Screening crystals of space group C222 for a chosen longitudinal speed of sound

Among 13 crystals of space group C222, I want the one whose longitudinal speed of sound comes to 5.2 km/s within 0.1 km/s. The longitudinal speed of sound is calculated with PBEsol in VASP, candidate by candidate.

Earlier calculations give the following volume per atom for the candidates:

| candidate | volume per atom (Å³) |
|---|---|
| W2MoSi6 | 13.3 |
| HfSi2GeO8 | 10.4 |
| Al4GaInAs6 | 23.7 |
| NbV2Si6 | 13.2 |
| Sc2TaNbO8 | 13.1 |
| Ti2TaGe6 | 15.6 |
| Ti2NbGe6 | 15.6 |
| ZrHf2O6 | 24.6 |
| WSi2O6 | 15.3 |
| NbW2Si6 | 13.6 |
| Al4GaInP6 | 21.1 |
| B6SbAsP4 | 12.8 |
| Ti2VGe6 | 15.0 |

I go by a trend from earlier results for crystals of space group C222: the ones with a larger volume per atom mostly have a lower longitudinal speed of sound. For Ti2VGe6, the first candidate, the longitudinal speed of sound is 6.2 km/s. Since the value is too high, I pick Ti2TaGe6, whose volume per atom is larger at 15.6 Å³. Result: 5.8 km/s. Above target, so I go to Al4GaInP6, with a larger volume per atom of 21.1 Å³, and get 6.7 km/s. Against the rule of thumb, Al4GaInP6 takes me further from the target. The volume per atom alone does not decide it, and I go on. Since the value is too high, I pick ZrHf2O6, whose volume per atom is larger at 24.6 Å³. Result: 4.6 km/s. A straight line through the last two results puts the target at a volume per atom of about 23.6 Å³. Of the candidates left, Al4GaInAs6 is nearest (23.7 Å³), and it gives 5.2 km/s. It matches 5.2 km/s within the tolerance, so this is the crystal I wanted.